The task is to find, among 10 crystals that contain sulfur, a crystal with a Young's modulus of 56.6 GPa within 3.0 GPa. We calculate one candidate after another with PBEsol, using VASP.

Earlier calculations give the volume per atom of each candidate, as listed below.

| candidate | structure | volume per atom (Å³) |
|---|---|---|
| LiTiS2 | R-3m | 15.3 |
| GaAgHg2Se3S | Cm | 25.7 |
| LaSc2S4Cl | P4/mmm | 27.8 |
| CaMgS2 | P4/mmm | 20.1 |
| Ga2CdS4 | I-4 | 22.1 |
| Ca3ZnS4 | Pm-3m | 21.0 |
| K2Li2SeS | Imma | 22.4 |
| Rb2S | antifluorite | 37.7 |
| Pb4TeSe2S | P4/mmm | 29.1 |
| MgMnCd2S4 | Pm | 23.2 |

Earlier results for crystals that contain sulfur show that those with a larger volume per atom mostly have a lower Young's modulus. I use this to guide the choice.

For the first candidate, MgMnCd2S4, we obtain 45.8 GPa.

The value falls short of the target. We therefore try Ca3ZnS4, which has a smaller volume per atom of 21.0 Å³, and obtain 99.5 GPa.

The last two results suggest, by a straight line, a volume per atom of about 22.8 Å³ for the target. Among the candidates left, K2Li2SeS (22.4 Å³) is nearest, and its result is 43.3 GPa.

Drawing a straight line through the last two points, we find the target at a volume per atom of roughly 22.1 Å³. We choose Ga2CdS4, whose volume per atom of 22.1 Å³ lies closest, and obtain 57.8 GPa.

The result falls within the tolerance, so this is the crystal the search is after.